**Finding the share of Ge replaced by Si that gives NiPd2PtGe4 (Pm) a desired lattice parameter a**

The aim here is to find the share of Ge replaced by Si at which NiPd2PtGe4 (Pm) has a lattice parameter a of 5.7092 Å to within 0.0080 Å. We address this with PET-OMat-S in UPET. Runs are available at 0, 25, 50, 75 and 100 % and at no other settings.

At 50 %, the starting point, the result is 5.6303 Å. The result is below the target, but from one run the direction to take is unclear. A run at 100 % gives 5.5448 Å. Following a straight line through the two most recent runs, we expect the target around 4 %. At 0 %, the nearest available setting, we obtain 5.7106 Å. This is within the tolerance of the target value, so the search ends here after three runs.